Finding the share of Ge replaced by Zr at which the lattice parameter a of Si3Ge3N8 (R-3m) is 5.65 Å, within 0.01 Å, took several PBEsol calculations in GPAW, which I describe below. Bear in mind that the calculations can be set up at 0, 33.3, 66.7 and 100 % and at no other settings.

At 100 %, the first calculation came out at 5.88 Å.

Since the starting run sat at the extreme end of the range and its result was already too high, the search could only move the other way. I tried 66.7 % next and got 5.85 Å.

That step went the right way but not far enough, so I went further on to 0 %, which gave 5.65 Å.

Since this lies within the tolerance, the search was complete after three runs.